To find the pressure that brings the maximum zone-centre phonon frequency without LO shift of YAs (rock salt) to 194 cm⁻¹ (tolerance 1 cm⁻¹), we ran a series of PET-OMAD-S calculations in UPET. Within this study, runs can be made at 0, 1.5, 3 and 4.5 GPa and at no other setting.

We started at 0 GPa, which gives 182 cm⁻¹. 1.5 GPa was tried next, because the first run, made at the end of the range of settings, gave a value that was too low and left candidates on one side only. It gave 187 cm⁻¹.

Linear estimation from the last two results places the target near 3.6 GPa, so we ran 3 GPa, which yields 194 cm⁻¹. Since this result is within the tolerance, no further runs were needed. In total, the search took three runs.